# Tuning the mean nearest-neighbour distance of Mg2Zn3O5 (R3m) by biaxial strain in the (0001) plane

For Mg2Zn3O5 (R3m), the biaxial strain in the (0001) plane is sought at which the mean nearest-neighbour distance equals 1.9966 Å to within 0.0010 Å. The runs use PBE in VASP 6.6.1. Calculations can be done at -2.4, -1.6, -0.8 and 0 % and at no other setting.

At -1.6 %, the first run gives 1.9837 Å.

It is known that stretching a crystal usually moves its atoms apart. With the current value too low, the search continues at -0.8 %, which yields 1.9904 Å.

A straight line through the last two runs reaches the target at about -0.06 %. The nearest setting available is 0 %, which gives 1.9966 Å.

This agrees with 1.9966 Å to within the tolerance, and the search is complete.

The table below lists every run described above, in the order in which it was made.

| strain (%) | mean nearest-neighbour distance (Å) |
|---|---|
| -1.6 | 1.9837 |
| -0.8 | 1.9904 |
| 0 | 1.9966 |